We look for the pressure at which the volume per atom of Si (Ia-3) reaches 18.32 Å³, within 0.04 Å³, using PBE in the unnamed plane-wave code. Any run has to use one of -1, 0, 0.3, 0.7, 1.5, 3, 5, 7.5 and 10 GPa.

We start at 0 GPa and obtain 18.45 Å³.

Next comes 0.7 GPa, chosen because pressure lowers the volume per atom and the value so far is too high. This run gives 18.30 Å³.

Since this falls within the tolerance, no further run is needed.

For exactly 18.32 Å³, interpolation between runs suggests about 0.607 GPa.